### Finding the shear strain between [100] and [010] that gave Ge2SiN4 (Cc) a set minimum direct gap

The question was at which shear strain between [100] and [010] the minimum direct gap of Ge2SiN4 (Cc) came to 2.467 eV, within 0.006 eV. This was answered by optB86b-vdW calculations in VASP. Before these runs, the structures had been relaxed using PBE. Only the settings 0, +1.2, +2.4 and +3.6 % were available for runs.

A first calculation at 0 % gave 2.481 eV. The first run had used a setting at one end of the range, and its result was too high. Only settings on one side were left, so +1.2 % came next. It gave 2.467 eV. That met the target within the tolerance. The search was closed after two runs.